Screening crystals of space group F-43m for density

Calculations with rSCAN in GPAW, carried out for one candidate at a time, are used to find which of 9 crystals of space group F-43m has a density of 4.487 g/cm³ within 0.100 g/cm³. The candidates and their previously known mean atomic mass are as follows.

| candidate | mean atomic mass (u) |
|---|---|
| LiMg2Ge | 32.0 |
| Mg2CuGe | 46.2 |
| Cd4SiSnO8 | 51.7 |
| KLaHfTiO6 | 50.0 |
| Li2AlPt | 59.0 |
| Mg2AuGe | 79.6 |
| Mg4SiSnO8 | 26.6 |
| BaCaScTaO6 | 49.9 |
| Mg2AgGe | 57.3 |

Earlier results for crystals of space group F-43m show that those with a higher mean atomic mass mostly have a higher density. This trend guides the choice of candidates.

Calculated first, Mg4SiSnO8 has a density of 4.258 g/cm³. Since the result is too low, Mg2CuGe is chosen next for its higher mean atomic mass (46.2 u). Its calculation yields 4.498 g/cm³. After two runs, the search ends with Mg2CuGe, whose value of 4.498 g/cm³ meets the target.